The task is to find, among 12 crystals of space group R3m, one whose minimum direct gap is 0.661 eV within 0.100 eV. Candidates are calculated one by one with PBE, using SIESTA 5.4.2. Before these calculations, all structures were relaxed with PBEsol. For every candidate the mean atomic mass is known in advance. The values are given below.

| candidate | mean atomic mass (u) |
|---|---|
| Ca3AsPO8 | 27.24 |
| Ca3SbPO8 | 30.84 |
| Y2Al2InN5 | 41.66 |
| Ca2ZrSnO6 | 38.61 |
| Mg3PbS4 | 51.04 |
| Zn5TeSe2S2 | 67.66 |
| Al2In2As3P | 67.42 |
| Ca3BiPO8 | 37.55 |
| ScAlN2 | 24.99 |
| Zr2SnPbO6 | 60.44 |
| ScBiO3 | 60.39 |
| Al6GaP7 | 32.03 |

Among crystals of space group R3m, a higher mean atomic mass has mostly gone together with a smaller minimum direct gap in earlier results, and the search makes use of this.

1. Calculated first, ScBiO3 has a minimum direct gap of 3.372 eV.
2. The result lies above the target. The next candidate therefore has a higher mean atomic mass, namely Zn5TeSe2S2 at 67.66 u, and gives 0.618 eV.

Since this falls within the tolerance, the search is complete and this crystal is the answer.